**Progress report: share of In replaced by Nb and the distance to the site's neighbours of InAs (zinc blende)**

The aim of this search is the share of In replaced by Nb that brings the distance to the site's neighbours of InAs (zinc blende) to 2.5062 Å within 0.0070 Å. All runs use MACE-MPA-0+D3(BJ) in MACE. I can only run calculations at the following settings: 0, 6.25, 12.5 and 25 %.

I started at 0 %, which gives 2.6528 Å. Since the first value, taken at one end of the available settings, was too high, the remaining candidates all lie on a single side. Next comes 12.5 %, and it gives 2.5290 Å. The last step went the right way but not far enough, so I moved on to 25 %, which gives 2.5050 Å. This is within the tolerance, so I stopped the search after three runs. The runs, interpolated, give about 24.37 % as the setting for exactly 2.5062 Å.

Below is the full list of my runs up to this point, given in the order I ran them.

```
share replaced (%)  mean distance to neighbours (Å)
0                                            2.6528
12.5                                         2.5290
25                                           2.5050
```